## HfTi2NbSi4 (Pmmm): adjusting biaxial strain in the (001) plane to obtain a required density

The density of HfTi2NbSi4 (Pmmm) is to be brought to 6.397 g/cm³, within 0.020 g/cm³, by adjusting the biaxial strain in the (001) plane. All runs use MACE-MPA-0 in MACE 0.3.16. Only the settings -2.4, -1.2, 0, +1.2 and +2.4 % are accessible to the calculations.

The run at 0 % returns 6.348 g/cm³. At this stage the result is too low. It is known that stretching a crystal usually lowers its density. The search therefore moves to -2.4 %, where the value is 6.504 g/cm³. On a linear estimate from the last two runs, about -0.8 % is required. The run at -1.2 %, closest to this, gives 6.425 g/cm³. Although the target of 6.397 g/cm³ lies between the results for the neighbouring settings -1.2 % and 0 %, neither is within the tolerance. The closest result belongs to -1.2 %, namely 6.425 g/cm³. By linear interpolation, the target would be reached at approximately -0.8 %.